## Selecting from crystals that contain antimony by mean nearest-neighbour distance

One candidate at a time, the mean nearest-neighbour distance is calculated with PBE in the unnamed plane-wave code until one of 12 crystals that contain antimony gives 2.16 Å within 0.03 Å.

Candidates with their known mean atomic mass:

```
candidate                  mean atomic mass (u)
Ga3SbAs2 (Pm)                             80.13
Ca2TaSbO6 (I4/m)                          47.89
AlInSbAs (P3m1)                           84.62
In2SbP (P3m1)                             95.59
NaSbSe2 (Pmmn)                            75.67
LaSb2 (Cmce)                             127.48
AlGa2InSb2As2 (Cm)                        84.33
Mn3FeSb4 (P2/m)                           88.46
PbSbO3 (cubic perovskite)                 75.39
GaIn4Sb5 (R3m)                           113.78
NaSbTeS (Pmm2)                            76.10
AlGaSbN (Pmm2)                            58.12
```

Earlier results for crystals that contain antimony show that a higher mean atomic mass mostly goes with a larger mean nearest-neighbour distance. This guides the choice of the next candidate.

1. First run on NaSbTeS: 2.82 Å.
2. A lower mean atomic mass should lower the result. Candidate Ca2TaSbO6 (47.89 u) gives 2.12 Å.
3. A linear estimate through the last two points gives a mean atomic mass of about 49.50 u. Candidate AlGaSbN (58.12 u) is nearest and gives 2.15 Å.

That matches the target within tolerance. The search ends with this crystal.